At which strain along [111] under uniaxial stress does the volume per atom of Cd4TeS3 (P-43m) reach 27.324 Å³, within 0.020 Å³? This was determined with Stillinger-Weber calculations in LAMMPS. Only the settings 0, +0.8, +1.6 and +2.4 % were accessible in the calculations.

A value of 26.963 Å³ is obtained in the first run, at 0 %. Because stretching a crystal usually gives it more volume, a result that is too low points to +0.8 % as the next setting. That run gives 27.084 Å³. The linear estimate based on the last two runs is about +2.39 %. Running at the nearest available setting, +2.4 %, yields 27.331 Å³. Since this is within the tolerance, no further runs are needed, and the search is complete after three runs.